Calculations with PBEsol (unnamed code) are used to find the pressure that brings the density of KNbO3 (R3m) to 4.84 g/cm³, within 0.01 g/cm³. Calculations are available only at the following settings: 0, 2, 4 and 6 GPa.

An initial run at 0 GPa gives 4.65 g/cm³. It is known that pressure raises the density. As the value so far is too low, the search moves to 4 GPa, which gives 4.78 g/cm³. A linear fit to the two most recent results places the target near 5.8 GPa. At 6 GPa, the nearest setting available, the result is 4.84 g/cm³. As this is within tolerance of the target value, no further runs are needed.

The table below lists every run in the sequence in which it was carried out.

| pressure (GPa) | density (g/cm³) |
|---|---|
| 0 | 4.65 |
| 4 | 4.78 |
| 6 | 4.84 |